## Target elastic constant C33 within a set of crystals of space group R3m

Which of 10 crystals of space group R3m has an elastic constant C33 of 100.18 GPa, within 10.00 GPa? We calculate the elastic constant C33 for one candidate at a time, with PET-MAD-S 1.6 in UPET.

The table lists the mean nearest-neighbour distance of each candidate as obtained in earlier calculations.

```
candidate	mean nearest-neighbour distance (Å)
ScBN2	1.704
Zn5SeS4	2.345
TaSiGe2	2.438
Zr2Si3C5	1.944
AlAuN2	1.951
Al2In2BAs5	2.382
Al3GaIn4Sb4As4	2.554
AlGa4As3N2	2.165
Cd5TeS4	2.566
GaAlSb2	2.666
```

Earlier results show that for crystals of space group R3m the mean nearest-neighbour distance and the elastic constant C33 mostly move in opposite directions: a larger mean nearest-neighbour distance, a lower elastic constant C33. The choice follows this rule. Run 1, Al2In2BAs5: 151.83 GPa. This is too high, so next is a crystal with a larger mean nearest-neighbour distance: Al3GaIn4Sb4As4, with 2.554 Å. It gives 99.96 GPa. This crystal fits the target within tolerance, so the search stops here.